Which of 8 crystals of space group R3m has an effective electron mass of 0.23 mₑ, within 0.01 mₑ? To answer this, candidates are calculated one after another with PBE+D3(BJ) in SIESTA. The crystal structures had been relaxed with PBE before these calculations. The table below lists the minimum direct gap of every candidate, taken from earlier calculations.

<table>
<tr><th>candidate</th><th>minimum direct gap (eV)</th></tr>
<tr><td>Mg2ZnCdO4</td><td>1.4</td></tr>
<tr><td>SiC</td><td>2.9</td></tr>
<tr><td>MgZn6Se7</td><td>1.4</td></tr>
<tr><td>MgAlInO4</td><td>2.6</td></tr>
<tr><td>Ga7As6P</td><td>0.4</td></tr>
<tr><td>Al2Ga3As4P</td><td>0.8</td></tr>
<tr><td>Zn5SeS4</td><td>1.7</td></tr>
<tr><td>Al4InAs2P3</td><td>1.8</td></tr>
</table>

Among crystals of space group R3m, a larger minimum direct gap has mostly come with a larger effective electron mass in earlier results. The search used this to decide which candidate to try. For the first candidate, Ga7As6P, the result is 0.03 mₑ. Too low, so a crystal with a larger minimum direct gap is tried: Mg2ZnCdO4, at 1.4 eV, which gives 0.23 mₑ. The result matches the target of 0.23 mₑ within the tolerance, so this crystal is the one sought.